We wish to identify which of 12 crystals of space group Amm2 comes within 1.00 W/(m K) of an isotopically pure lattice thermal conductivity at 300 K of 5.39 W/(m K). Each candidate is calculated separately in UPET with PET-OMat-S. Before we begin, we collect the known values of mean atomic mass for all candidates in a table.

<table>
<tr><th>candidate</th><th>mean atomic mass (u)</th></tr>
<tr><td>Al3InSb4</td><td>85.4</td></tr>
<tr><td>Al3InAs4</td><td>61.9</td></tr>
<tr><td>AlGa2InAs4</td><td>72.6</td></tr>
<tr><td>MgZnCd2Te4</td><td>103.1</td></tr>
<tr><td>MgZnCd2Se4</td><td>78.8</td></tr>
<tr><td>MgZnCd2O4</td><td>47.3</td></tr>
<tr><td>Al2In2BiP3</td><td>73.2</td></tr>
<tr><td>AlGa2InSb4</td><td>96.0</td></tr>
<tr><td>AlGa2InP4</td><td>50.6</td></tr>
<tr><td>Al3InP4</td><td>40.0</td></tr>
<tr><td>Al2In2AsP3</td><td>56.4</td></tr>
<tr><td>Al3InN4</td><td>31.5</td></tr>
</table>

To choose among the candidates, we can draw on earlier results for crystals of space group Amm2. In these, crystals with a higher mean atomic mass mostly have a lower isotopically pure lattice thermal conductivity at 300 K. For the first run we choose Al3InP4, and obtain 31.05 W/(m K). The result exceeds the target. Following the rule of thumb, we move to a higher mean atomic mass and calculate AlGa2InAs4, whose mean atomic mass is 72.6 u. The result is 16.63 W/(m K). If we draw a straight line through the last two results, we expect the target near a mean atomic mass of 98.0 u. The closest remaining crystal is AlGa2InSb4 (96.0 u), which yields 11.55 W/(m K). This is too high, so we next choose a crystal with a higher mean atomic mass: MgZnCd2Te4, whose mean atomic mass is 103.1 u. It gives 4.64 W/(m K). This crystal therefore meets the target of 5.39 W/(m K), and the search is complete. It took four runs.